The search covers 9 crystals of space group I-43m, with an effective electron mass of 0.46 mₑ, within 0.03 mₑ, as the aim. One candidate at a time is calculated with PBE in VASP.

The table below lists the band gap of every candidate, taken from earlier calculations.

| candidate | band gap (eV) |
|---|---|
| TaTl3Se4 | 2.258 |
| Al6Cd4SO12 | 2.709 |
| Si | 1.339 |
| Ca4Al6SO12 | 3.727 |
| Na3NbSe4 | 1.280 |
| NbTl3Se4 | 2.112 |
| Mg4Al6SO12 | 4.083 |
| VTl3Se4 | 1.560 |
| Ca4Al6O13 | 3.944 |

Since earlier results for crystals of space group I-43m mostly pair a larger band gap with a smaller effective electron mass, the search is steered accordingly. The calculation for TaTl3Se4, taken first, yields 1.01 mₑ. Since the result lies above the target, the next candidate should have a larger band gap. The choice is Ca4Al6SO12 (3.727 eV), giving 0.44 mₑ. The result meets the target of 0.46 mₑ within the tolerance, so this is the crystal sought.